## Selecting one of the crystals of two elements by its maximum zone-centre phonon frequency without LO shift

Target: a maximum zone-centre phonon frequency without LO shift of 696.6 cm⁻¹, within 20.0 cm⁻¹, among 15 crystals of two elements. Method: LDA in GPAW 26.7.0, one candidate per run. The mean nearest-neighbour distance of each candidate is known from earlier calculations and is listed in the table below.

```
candidate           mean nearest-neighbour distance (Å)
Si3Ge (Pmn2_1)                                     2.35
Ta3Mo (P4/mmm)                                     2.78
Au3N (ReO3 type)                                   2.12
YSi2 (P6/mmm)                                      2.56
NbW (Cmmm)                                         2.75
VH2 (fluorite)                                     1.79
MnNi2 (CdI2 type)                                  2.40
GaAs (zinc blende)                                 2.44
TaW (Fd-3m)                                        2.76
Sc2Se3 (P-3m1)                                     2.61
TaSi (Cmmm)                                        2.56
Li3N (ReO3 type)                                   1.91
PtSi2 (fluorite)                                   2.48
PdSi2 (fluorite)                                   2.48
TiSi (Cmmm)                                        2.60
```

A guide for the search comes from earlier results for crystals of two elements. Within this group, a larger mean nearest-neighbour distance mostly goes with a lower maximum zone-centre phonon frequency without LO shift.

1. MnNi2 is calculated first, and its maximum zone-centre phonon frequency without LO shift is 297.8 cm⁻¹.
2. The value is too low. We move to a smaller mean nearest-neighbour distance and take Li3N (1.91 Å), which gives 709.5 cm⁻¹.

The result matches the target of 696.6 cm⁻¹ within the tolerance, and this crystal is the one sought. The search ends after two runs.